At what pressure does ZnTe (P6_3mc) reach a minimum direct gap of 1.411 eV, to within 0.020 eV? To find out, we run PBEsol calculations in VASP 6.6.1 at several settings. The set of settings that can be run is fixed to 0, 2, 4 and 6 GPa.

At 0 GPa, the first calculation comes out at 1.245 eV. With the first run at the end of the range already too low, every remaining candidate lies on one side. The workflow picks 2 GPa and obtains 1.422 eV. That is close enough to 1.411 eV, and the search ends after two runs.